**Finding the pressure that gives Zr2SN2 (P6_3/mmc) a chosen lattice parameter c**

The question: at which pressure does the lattice parameter c of Zr2SN2 (P6_3/mmc) reach 12.65 Å, within 0.01 Å? Calculations with PBEsol in Quantum ESPRESSO 7.5 answer it. Only the settings 0, 1.5, 3 and 4.5 GPa are open to us.

We begin at 3 GPa. The result is 12.62 Å.

So far the value is too low. We know that pressure usually shortens the lattice parameters. The search therefore moves to 1.5 GPa. The result is 12.67 Å. 1.5 GPa and 3 GPa are neighbouring settings. The target of 12.65 Å lies between their results. Neither result is within the tolerance. The closest run is 1.5 GPa, at 12.67 Å. A straight line between the two results reaches the target at about 2.1 GPa.